Which of 16 crystals of three elements has an elastic constant C13 of 121.23 GPa, within 3.00 GPa, is determined with PET-MAD-S 1.6+D3(BJ) in UPET 0.3.1, the elastic constant C13 being calculated for one candidate at a time. Values of the mean nearest-neighbour distance, obtained in earlier calculations, are given for each candidate in the following table.

```
candidate  structure  mean nearest-neighbour distance (Å)
Si4PbC5        I-4m2                                1.931
Zn2TeS          P3m1                                2.405
Zr3Si3N8         P-6                                1.827
Ge2SeS3         P3m1                                2.435
YSc4N5          I4/m                                2.205
Ga2TeSe          R3m                                2.498
Ru4SiGe3          R3                                2.410
GaAsS4           I-4                                2.197
MoTeSe           R3m                                2.598
KSbS2           R-3m                                2.876
Sn3Se4S2          R3                                2.638
InAsS4           I-4                                2.225
YScN2         P4/nmm                                2.235
ScSbI6            R3                                2.906
KYS2            R-3m                                2.858
Al2InSb3       I-4m2                                2.689
```

Among crystals of three elements, a lower elastic constant C13 is mostly seen where the mean nearest-neighbour distance is larger, according to earlier results. This guides the selection. The first candidate is KYS2, for which an elastic constant C13 of 26.85 GPa is obtained. Too low a value is obtained, so the search moves to a smaller mean nearest-neighbour distance. For Si4PbC5, with 1.931 Å, the result is 121.24 GPa. This crystal matches the target of 121.23 GPa, and the search is stopped.